At which biaxial strain in the (001) plane does the density of ScAlN2 (P4/mmm) reach 4.066 g/cm³, within 0.010 g/cm³? r2SCAN calculations in GPAW 26.7.0 are used to find out. Calculations are available only at 0, +1.2, +2.4 and +3.6 %.

A first calculation at 0 % returns 4.137 g/cm³. The value so far is too high. Since stretching a crystal usually lowers its density, the next run uses +1.2 %, which gives 4.072 g/cm³. The tolerance is met, and the search concludes.